We calculate the volume per atom of CaIn2 (P6_3/mmc) with PET-OMat-S in UPET 0.3.1 at several values of the biaxial strain in the (10-10) plane until it equals 28.002 Å³ within 0.030 Å³. The calculations can be run at 0, +0.5, +1 and +1.5 % and at no other setting.

First, at 0 %, the result is 27.816 Å³.

Because stretching a crystal usually gives it more volume, a value that is too low calls for +1 %. Result: 28.195 Å³.

The last two runs, joined by a straight line, point to about +0.49 %. At +0.5 %, the closest available, the result is 28.005 Å³.

The result is close enough to 28.002 Å³, so the search is complete after three runs.